Target for this search: a bulk modulus of 46 GPa, within 5 GPa, among 11 crystals that contain potassium. The candidates are calculated one by one with WC in SIESTA 5.4.2. From previous calculations, the following values of the volume per atom are known for the candidates.

```
candidate,volume per atom (Å³)
KNa2Cl3 (Immm),25.310
KLaTi2O6 (Fm-3m),11.742
KYS2 (R-3m),25.160
CsKHfF6 (P3m1),17.258
KH (rock salt),22.186
K2ZnCdBi2 (P-6m2),34.233
KPb3 (R-3m),32.025
KNbO3 (R3m),12.850
K2TaBiO6 (Fm-3m),13.805
KNa3O2 (Pn-3m),16.416
KTiS2 (P-3m1),20.025
```

For crystals that contain potassium, previous results indicate that the bulk modulus is mostly lower when the volume per atom is larger. This is used to order the candidates. The first calculation, for KPb3, yielded 23 GPa. Too low. Following the rule of thumb, KYS2 was chosen next for its smaller volume per atom of 25.160 Å³, and it gave 47 GPa. This identifies the crystal in question, and no further candidates were examined.